Objective: a lattice parameter a of 2.8409 Å ± 0.0010 Å for WMoN2 (P3m1), reached by adjusting the pressure. Method: PET-MAD-S 1.6, run in UPET. Runs can only be made at the following settings: 0, 2, 4 and 6 GPa.

The first run, at 6 GPa, gives 2.8233 Å. Status: the value is too low. It is known that pressure usually shortens the lattice parameters. Setting 4 GPa lies on the side this indicates, and its result is 2.8298 Å.

A straight line through the two latest points meets the target near 0.6 GPa, so 0 GPa is chosen. Result: 2.8433 Å. With the target bracketed by 0 GPa and 4 GPa, the intermediate setting 2 GPa is chosen. It gives 2.8364 Å. Outcome: no setting found. The results for the neighbouring settings 0 GPa and 2 GPa enclose the target, 2.8409 Å, but each lies outside the tolerance. Of the two, 0 GPa comes closest with 2.8433 Å, and interpolating linearly gives the target at roughly 0.7 GPa.